Using SIESTA with PBEsol, we calculate the formation energy of 8 crystals that contain copper one at a time until one comes within 0.0600 eV/atom of -1.4941 eV/atom. Each candidate's mean nearest-neighbour distance has been calculated before, and the values are gathered here.

```
candidate           mean nearest-neighbour distance (Å)
NiCu2Ag (F-43m)                                   2.532
ScTlCu2O4 (P-3m1)                                 1.915
CaCu2P2 (I4/mmm)                                  2.472
AlCuAg (I4mm)                                     2.595
Nb4Co7Cu (P2/m)                                   2.468
ScInCu2O4 (C2/m)                                  1.910
Ta2AlCu (Pmmm)                                    2.744
SrCu2O2 (I4_1/amd)                                1.957
```

The choice is guided by earlier results for crystals that contain copper: those whose mean nearest-neighbour distance is larger mostly have a formation energy that is higher.

Our first calculation, for AlCuAg, yields -0.1248 eV/atom. That is too high, so we turn to a crystal with a smaller mean nearest-neighbour distance: ScTlCu2O4, whose mean nearest-neighbour distance is 1.915 Å. It gives -1.4979 eV/atom. That settles it: this is the crystal the search set out to find.